# The biaxial strain in the (001) plane needed for a chosen mean nearest-neighbour distance in CaSe (rock salt)

The question is at which biaxial strain in the (001) plane the mean nearest-neighbour distance of CaSe (rock salt) reaches 2.9693 Å, within 0.0040 Å. We answer it with PET-MAD-S 1.6 calculations in UPET. Only -3, -2, -1 and 0 % are possible settings for a run here.

Starting from -2 %, we obtain 2.9124 Å. The value so far is too low. Since stretching a crystal usually moves its atoms apart, the next setting to try is 0 %, and it gives 2.9717 Å. The result matches 2.9693 Å within the tolerance, which ends the search after two runs.